**Finding the biaxial strain in the (0001) plane that gives Hg4Se3S (P3m1) the wanted volume per atom**

The question is at which biaxial strain in the (0001) plane the volume per atom of Hg4Se3S (P3m1) reaches 27.44 Å³, within 0.08 Å³. We answer it with PBEsol calculations in VASP. We can only run the calculation at a fixed set of settings, namely -2.4, -1.2, 0, +1.2 and +2.4 %.

Our first setting is 0 %, and it gives 28.15 Å³.

The value so far is too high. We know that stretching a crystal usually gives it more volume, so the next setting should lie on the side that corrects this. That points to −2.4 %, which gives 27.41 Å³. This result is within the tolerance, which ends the search.